We look for the biaxial strain in the (010) plane that gives SiGe (Imm2) a mean nearest-neighbour distance of 2.394 Å, within 0.001 Å. Each run is a PET-OMAD-S calculation in UPET. Runs were possible at a fixed set of settings only. These were -0.5, 0, +0.5 and +1 %.

At +1 %, the calculation gives 2.399 Å. The current value is too high. Here the physics helps, since stretching a crystal usually moves its atoms apart. The next setting is therefore +0.5 %. It gives 2.394 Å. The target is reached, and the search ends after two runs.